Pressure required for a target lattice parameter a in ZrTi2VSi4 (Pmm2)

The aim is the pressure at which ZrTi2VSi4 (Pmm2) has a lattice parameter a of 3.5544 Å, within 0.0030 Å. Runs with PET-MAD-S 1.6 in UPET are used to find it. The available settings are limited to 0, 4, 8 and 16 GPa.

Starting at 0 GPa gives a value of 3.5857 Å.

So far the value was too high. The next setting, 4 GPa, lies on the side indicated by the fact that pressure usually shortens the lattice parameters. Its result was 3.5558 Å.

The target of 3.5544 Å is met within the tolerance, and the search is complete.